**Which biaxial strain in the (010) plane gives GaB3P2N2 (Imm2) the wanted minimum direct gap**

This search finds the biaxial strain in the (010) plane that gives GaB3P2N2 (Imm2) a minimum direct gap of 1.806 eV, within 0.009 eV. Each run is an LDA calculation in VASP 6.6.1. The geometries used here were relaxed with PBE+D3(BJ) in an earlier step. The accessible settings are limited to -0.8, 0, +0.8 and +1.6 %.

Starting at 0 %, the value is 1.754 eV. The value lies below the target. With one point the direction is unknown, so a second run follows at -0.8 %, giving 1.805 eV. The value falls within the tolerance, and no further runs are needed.